The task was to find a crystal with a mean nearest-neighbour distance of 2.2691 Å, within 0.0300 Å, among 11 crystals of space group R-3m. Calculations used PBEsol in VASP, one crystal after another.

The mean atomic mass did not need calculating. It was known for all candidates, as follows.

```
candidate,mean atomic mass (u)
SrHg4S5,105
Ti4C3,33
Re3O4,89
MnFe,55
YTaS2O2,61
YSc2In2N5,48
Hf2InC,121
Cs2Cd2Br3F3,79
Li2VCo3O8,26
Ta2Al3Ni,84
CuSbSe2,86
```

Earlier results for crystals of space group R-3m showed a pattern. Those with a higher mean atomic mass mostly had a larger mean nearest-neighbour distance. This guided the choice.

Ta2Al3Ni was calculated first. The mean nearest-neighbour distance was 2.5817 Å. That was too high. So a crystal with a lower mean atomic mass came next: MnFe, with 55 u. It gave 2.4244 Å. We drew a straight line through the last two results. It reached the target at a mean atomic mass of about 26 u. The closest remaining candidate was Li2VCo3O8 (26 u). It gave 1.8920 Å. A linear estimate placed the target at a mean atomic mass of about 47 u. Among the remaining crystals, YSc2In2N5 was closest at 48 u. It came out at 2.2989 Å. The crystal matched the target. We stopped here.